Which of 12 crystals that contain indium has a maximum atomic spin moment of 4.8 μB, within 0.2 μB? To find out, the maximum atomic spin moment is calculated with PBE+U in VASP, one candidate at a time.

What earlier calculations tell us about the volume per atom of the candidates is summarised in this table.

```
candidate    structure  volume per atom (Å³)
KMnInF6           Imma                 19.01
In2CoF8         P2_1/c                 13.99
Ba4In2Ni2O9       Fmmm                 17.08
BaInFeF7          C2/c                 15.03
EuIn3AuHg2        Pmmn                 26.01
EuIn6Fe6          Immm                 17.84
MnInF5            Cmcm                 15.93
SrInFeF7          C2/c                 14.07
BaInCo4O7       Cmc2_1                 13.49
Eu2In8Ni        P4/mmm                 25.23
Gd2In8Co        P4/mmm                 23.86
Li4In3CoO8        C2/m                 10.76
```

For crystals that contain indium, previous calculations show that those with a larger volume per atom usually also have a larger maximum atomic spin moment, and the search makes use of this trend.

The search starts with Eu2In8Ni, which gives 6.7 μB. The value lies above the target. A smaller volume per atom is needed, and Gd2In8Co, with 23.86 Å³, gives 6.9 μB. Gd2In8Co breaks the rule of thumb by moving away from the target, so more than the volume per atom must be at work. The search continues nonetheless. Being too high, the result points towards a smaller volume per atom, so KMnInF6 is tried next. Its volume per atom is 19.01 Å³, and it yields 4.7 μB. That is within the tolerance, so this crystal is the one the search was looking for, found after three runs.